Exercise: at which share of Sn replaced by Si does the volume per atom of Ge3Sn3N8 (P-6) reach 14.27 Å³, within 0.10 Å³? We answer this with calculations using PBEsol in VASP 6.6.1. The runs can be done at 0, 33.3, 66.7 and 100 %. No other settings are possible.

The first setting is 33.3 %. The value there is 13.21 Å³. Too low. With one point we cannot tell which way to move. So we try 66.7 %. The result is 12.38 Å³. Wrong direction. Next is 0 %, on the other side, which gives 14.20 Å³. This meets the target of 14.27 Å³ within the tolerance. The search took three runs.